The task was to find the biaxial strain in the (001) plane that brought the minimum direct gap of Ga3AlAs4 (Pm) to 1.188 eV, within 0.020 eV. Calculations were done with HSE06@PBE in GPAW 26.7.0. The structures had been relaxed beforehand with PBEsol. The available runs covered -1, 0, +1 and +2 % and no other settings.

The first run, at 0 %, gave 1.438 eV. Too high, with no direction known from one run: the next run was at +2 % and gave 1.179 eV.

The value was within the tolerance, which ended the search. Interpolated between the runs, 1.188 eV itself corresponded to about +1.93 %.